**Tuning the minimum direct gap of Zr4HfO10 (Immm) through the pressure**

At which pressure does the minimum direct gap of Zr4HfO10 (Immm) reach 4.16 eV, within 0.01 eV? We answer this with calculations using r2SCAN in the unnamed code. The calculations can be done only at 0, 3, 6 and 12 GPa.

We start at 0 GPa. The result is 4.03 eV. The first run used the setting at one end of the range, and its result was too low. Only settings on one side of it are left. The next run uses 6 GPa. It gives 4.10 eV. The last two runs give a linear estimate of about 11.1 GPa. The nearest available setting is 12 GPa. There we get 4.16 eV. The tolerance is met. The search took three runs in total.